We want to find the strain along [010] under uniaxial stress at which CoRu (C2/m) has a density of 10.759 g/cm³, within 0.005 g/cm³. To find it, we use calculations with PBE, carried out in GPAW 26.7.0. Calculations are available only at the following settings: 0, +0.75, +1.5 and +2.25 %.

The search begins at 0 %, where the result is 10.826 g/cm³. The value so far is too high. Since stretching a crystal usually lowers its density, the next setting should lie on the side this indicates, so we try +1.5 %. It gives 10.758 g/cm³. The search therefore ends after two runs, since the result is within the tolerance.